I searched 9 crystals that contain aluminium for a bulk modulus of 185.52 GPa, allowing 6.00 GPa. The calculations were made with MACE-MPA-0+D3(BJ) in MACE, one candidate after another.

The following table gives the formation energy of the candidates, taken from earlier calculations.

| candidate | structure | formation energy (eV/atom) |
|---|---|---|
| CaAlGa3O7 | P1 | -2.540 |
| Al2In2Bi3P | Pmm2 | 0.035 |
| AlGa4Sb5 | I-4m2 | -0.107 |
| AlGaIn3As5 | R3m | -0.227 |
| AlGaIn2Se6 | Cm | -0.587 |
| YAl2GaO6 | R3 | -3.004 |
| LaAlTe3 | P3m1 | -0.818 |
| ScAlB2N4 | P-42m | -0.956 |
| YSc2Al2N5 | R3m | -1.638 |

For crystals that contain aluminium, earlier results indicate that the bulk modulus is mostly lower where the formation energy is higher. The choice of candidates followed this. The first candidate was CaAlGa3O7, for which the bulk modulus came out as 99.79 GPa. The result being too low, the next candidate was YAl2GaO6, which has a lower formation energy (-3.004 eV/atom). It gave 184.09 GPa. That result identifies the crystal I was looking for, and no further candidates were examined.